The density of MgGeO3 (R-3) is to be brought to 4.957 g/cm³, within 0.020 g/cm³, by a suitable choice of pressure. The calculations use PBEsol in ABINIT. The choice is limited to 0, 4, 8 and 12 GPa, since these are the only settings at which runs can be made.

Starting at 0 GPa, the calculation gives 4.895 g/cm³. Here the value is too low, and pressure raises the density. This points to 4 GPa as the next setting, which yields 5.004 g/cm³. Neither of the adjacent settings 0 GPa and 4 GPa gives a result within the tolerance, although the target of 4.957 g/cm³ lies between them. The nearer one is 4 GPa, with 5.004 g/cm³. If the result varied linearly between them, the target would be reached at about 2.3 GPa.